## Minimum direct gap screening of crystals of space group P6_3mc against a target value

Using GPAW 26.7.0 with PBEsol, the minimum direct gap is calculated for candidates from 13 crystals of space group P6_3mc, one at a time, until one reaches 1.32 eV within 0.10 eV. The formation energy of each candidate is known from earlier calculations and is listed below.

```json
[
  {"candidate": "MgTe", "formation energy (eV/atom)": -0.8198},
  {"candidate": "ZnS", "formation energy (eV/atom)": -0.8284},
  {"candidate": "CsSnAs", "formation energy (eV/atom)": -0.3892},
  {"candidate": "ZnPbS2", "formation energy (eV/atom)": -0.5040},
  {"candidate": "KSnSb", "formation energy (eV/atom)": -0.3290},
  {"candidate": "TiSnO4", "formation energy (eV/atom)": -2.1476},
  {"candidate": "MgZnTe2", "formation energy (eV/atom)": -0.5855},
  {"candidate": "Zn2GeO3", "formation energy (eV/atom)": -1.1764},
  {"candidate": "CaAlAsO", "formation energy (eV/atom)": -1.8568},
  {"candidate": "Cd3Te2Se", "formation energy (eV/atom)": -0.4242},
  {"candidate": "CaAlPO", "formation energy (eV/atom)": -1.9344},
  {"candidate": "CaAlSbO", "formation energy (eV/atom)": -1.6225},
  {"candidate": "CaAlBiO", "formation energy (eV/atom)": -1.4892}
]
```

In earlier work on crystals of space group P6_3mc, those with a higher formation energy were mostly found to have a smaller minimum direct gap. Candidates are picked with this in mind. First to be calculated is CaAlAsO, with a minimum direct gap of 2.30 eV. The result lies above the target. The next choice, Zn2GeO3, has a higher formation energy of -1.1764 eV/atom and gives 0.98 eV. Linear estimate from the last two results: formation energy about -1.3517 eV/atom. Closest remaining candidate: CaAlBiO, at -1.4892 eV/atom. Result: 0.70 eV. The rule of thumb fails for CaAlBiO, whose result lies further from the target, so the formation energy cannot be all that matters. The search continues from here. With the value below the target, a candidate with a lower formation energy is needed, and CaAlSbO (-1.6225 eV/atom) gives 1.33 eV. That matches the target of 1.32 eV to within tolerance, so this crystal is the one sought, found after four runs.